The pressure is sought at which Mg2Pb (antifluorite) has a mean nearest-neighbour distance of 2.867 Å, to within 0.006 Å. The mean nearest-neighbour distance is calculated with r2SCAN using GPAW 26.7.0. Calculations are available only at the following settings: 0, 2, 4 and 6 GPa.

The search starts at 0 GPa, with a result of 2.955 Å. It is known that pressure usually brings the atoms closer together. As the value was too high, the search moved to 4 GPa, and the result was 2.878 Å. The result approached the target without reaching it. The next run, at 6 GPa, continues in that direction and gives 2.848 Å. The search ends without a match. The settings 4 GPa and 6 GPa are adjacent, and their results bracket the target of 2.867 Å, yet both fall outside the tolerance. The closest result, 2.878 Å, belongs to 4 GPa. A straight line between the two results meets the target at approximately 4.7 GPa.

All runs are collected in the following table in the order of execution.

| pressure (GPa) | mean nearest-neighbour distance (Å) |
|---|---|
| 0 | 2.955 |
| 4 | 2.878 |
| 6 | 2.848 |